This brief searches 15 bismuth-doped crystals for a change in volume per atom of 1.9 % within 0.1 %. Candidates are calculated one by one with LDA in VASP. Below is the distance to the site's neighbours of each candidate, taken from earlier calculations.

```
candidate   crystal structure                                                                defect  mean distance to neighbours (Å)
ZrHfN2                  P-3m1                                            Bi-doped, cell of 32 atoms                           2.4189
AgAu2Sn                 P-6m2                                            Bi-doped, cell of 32 atoms                           2.8682
BaLaAuSi3                Amm2                                            Bi-doped, cell of 24 atoms                           2.7390
CdTe              zinc blende                                            Bi-doped, cell of 32 atoms                           3.0245
TiO2                     Cmmm     Bi-doped, +3% biaxial strain in the (110) plane, cell of 24 atoms                           2.1757
Ag2SiTeO6                  R3                                            Bi-doped, cell of 40 atoms                           2.3038
ZrTaNb2N4                P3m1  Bi-doped, −2.4% biaxial strain in the (0001) plane, cell of 32 atoms                           2.3648
Ga2InSbAs2               P3m1                                            Bi-doped, cell of 24 atoms                           2.6522
Sn3PbTe4                 Cmmm                                            Bi-doped, cell of 32 atoms                           3.1279
HfSiO4               I4_1/amd                                            Bi-doped, cell of 36 atoms                           2.2708
Cd8Se3S5                   Pm                                            Bi-doped, cell of 32 atoms                           2.7867
Si2Ge                    P3m1                                            Bi-doped, cell of 36 atoms                           2.6326
Sn2TeSe                  R-3m                                            Bi-doped, cell of 28 atoms                           3.0572
GeSnO4                   Cmmm                                            Bi-doped, cell of 24 atoms                           2.1643
Si2Ge2SnC                P3m1                                            Bi-doped, cell of 24 atoms                           2.4361
```

The choice is guided by earlier results for bismuth-doped crystals: where the distance to the site's neighbours is larger, the change in volume per atom is mostly smaller.

1. Starting with Bi-doped Si2Ge, the calculated change in volume per atom is 1.7 %.
2. Below target. Next is Bi-doped Si2Ge2SnC, whose distance to the site's neighbours is smaller, at 2.4361 Å. It returns 2.0 %.

At 2.0 %, Bi-doped Si2Ge2SnC reaches the target of 1.9 % after two runs.